Calculations with PBEsol+D3 in GPAW are used to find which of 10 crystals with the zinc-blende structure reaches a band gap of 1.58 eV, within 0.10 eV. We go through the candidates one by one. Earlier calculations give the volume per atom of each candidate. The table below lists these values.

| candidate | volume per atom (Å³) |
|---|---|
| AlAs | 22.6 |
| GeC | 11.9 |
| SiC | 10.3 |
| BN | 5.8 |
| GaAs | 22.6 |
| ZnTe | 27.0 |
| InAs | 27.6 |
| ZnSe | 21.7 |
| AlN | 10.4 |
| GaN | 11.7 |

A trend from earlier results guides the choice. Among crystals with the zinc-blende structure, those whose volume per atom is larger mostly have a band gap that is smaller.

Our first calculation is for AlAs. The band gap is 1.31 eV.

We are below the target, so the next crystal should have a smaller volume per atom. ZnSe fits, with 21.7 Å³, and gives 1.38 eV.

The result falls short of the target. So we look for a smaller volume per atom and take GeC, with 11.9 Å³. Its result is 1.51 eV.

This is within the tolerance of the target, so this crystal is the one we were looking for.